# Screening of crystals of space group Cm for a chosen band gap

We seek, among 10 crystals of space group Cm, a crystal whose band gap equals 3.537 eV to within 0.100 eV. Each candidate is computed in turn with PW91 in SIESTA. Below, the candidates are listed with their known mean atomic mass.

| candidate | mean atomic mass (u) |
|---|---|
| ScGa3O6 | 35.01 |
| HfTi3O8 | 37.51 |
| AlGaO3 | 28.94 |
| Zr2SiGe3 | 71.40 |
| Co2Ni4PtIrSi8 | 60.29 |
| Al3GaO6 | 24.67 |
| ZnBe2Cd4HgSe8 | 85.34 |
| Hf2TiVO8 | 48.65 |
| MgCd3Se2S2 | 72.95 |
| Al4In2As5P | 61.93 |

Guided by earlier results for crystals of space group Cm, in which a higher mean atomic mass mostly accompanies a smaller band gap, the search picks candidates accordingly.

The calculation for Hf2TiVO8 comes first and returns 0.571 eV. A lower mean atomic mass is needed, and Al3GaO6 (24.67 u) is calculated next, returning 3.492 eV. The result matches the target of 3.537 eV, so this crystal is the one sought.